A degree of spin polarisation near the Fermi level of 66.2 % is wanted, within 2.0 %. The candidates are 8 crystals of the CsCl type. Each is calculated in turn, with LDA in Elk. A separate method, PBEsol, was used earlier to relax the structures. The table below gives the known mean atomic mass of every candidate.

```
candidate  mean atomic mass (u)
TiCu                      55.71
FePd                      81.13
MnNi                      56.82
FeCo                      57.39
CoSi                      43.51
ErMg                      95.78
AlFe                      41.41
VFe                       53.39
```

Earlier results are available for crystals of the CsCl type. They show that those with a higher mean atomic mass mostly have a higher degree of spin polarisation near the Fermi level, and the candidates are chosen accordingly.

The first candidate is MnNi. Its degree of spin polarisation near the Fermi level comes out as 54.5 %. Too low a value is found. Next comes FePd, whose mean atomic mass is higher, at 81.13 u. The result is 87.0 %. The value is too high. The next candidate, FeCo, has a lower mean atomic mass (57.39 u). For it, 67.8 % is obtained. With this crystal, the search is complete after three runs.